In this exercise, we look for the share of Si replaced by Ge at which Si2As2O (Cmc2_1) has a band gap of 0.986 eV, to within 0.030 eV. The calculations use PBEsol in VASP. The settings you can choose from are 0, 25, 50, 75 and 100 %, and nothing in between can be run.

At 100 %, the first calculation gives 0.462 eV. With 50 %, the next run gives 0.626 eV. This is the only direction left, because the first run used the last setting at one end of the range and its value was too low. The result moved the right way without reaching the target. A run further on, at 0 %, gives 0.995 eV. That meets the target of 0.986 eV within the tolerance, and the search ends. For exactly 0.986 eV, interpolating between the runs gives a setting of about 1.2 %.